### Dependence of the strain normal to the plane of Y2TaNbO8 (C2) on biaxial strain in the (001) plane

The biaxial strain in the (001) plane required for the strain normal to the plane of Y2TaNbO8 (C2) to reach 1.93 %, within a tolerance of 0.20 %, is located by a series of SevenNet-l3i5 runs in SevenNet 0.13.0. Only the settings -2, -1, +1 and +2 % were accessible to the calculations.

At −1 %, a value of 0.91 % is obtained. The value obtained so far was too low. Since a crystal that is stretched in a plane usually gets thinner across it, the search was moved to −2 %, where 1.86 % was obtained. With this value, the target of 1.93 % is reached within the tolerance after two runs, and the search was stopped.